For SnSe2 (CdI2 type), we search for the biaxial strain in the (0001) plane that gives a density of 6.09 g/cm³ within 0.01 g/cm³, calculating each setting with revPBE+D3(BJ) in VASP. Keep in mind that calculations are available only at -1.2, 0, +1.2 and +2.4 %, so the answer has to be one of these settings.

We start at 0 % and obtain 6.20 g/cm³.
So far the result is too high. Recall that stretching a crystal usually lowers its density. Following that, we try +2.4 % next and obtain 6.09 g/cm³.
The run at +2.4 % gives 6.09 g/cm³ and meets the target of 6.09 g/cm³, after two runs.